The question was at which biaxial strain in the (001) plane the density of Sc3InN4 (Pm-3m) comes to 5.391 g/cm³, within 0.010 g/cm³. We answered it with PBE calculations in VASP 6.6.1. Calculations are available only at -2.4, -1.6, -0.8 and 0 %.

We started at 0 % and obtained 5.313 g/cm³. So far the result is too low. It is known that stretching a crystal usually lowers its density. The search therefore moves to −0.8 %. There the value is 5.369 g/cm³. The last change moved toward the target but fell short. A run further on, at −2.4 %, gave 5.481 g/cm³. With the target between the results at −2.4 % and −0.8 %, the next run was placed at −1.6 %. It yielded 5.425 g/cm³. The search ends without a suitable setting. The neighbouring settings −1.6 % and −0.8 % bracket the target of 5.391 g/cm³. Both results lie outside the tolerance. The nearer result is 5.369 g/cm³, obtained at −0.8 %. Linear interpolation places the target at about −1.11 %.

The table below lists all runs described above in the order in which they were performed.

| strain (%) | density (g/cm³) |
|---|---|
| 0 | 5.313 |
| −0.8 | 5.369 |
| −2.4 | 5.481 |
| −1.6 | 5.425 |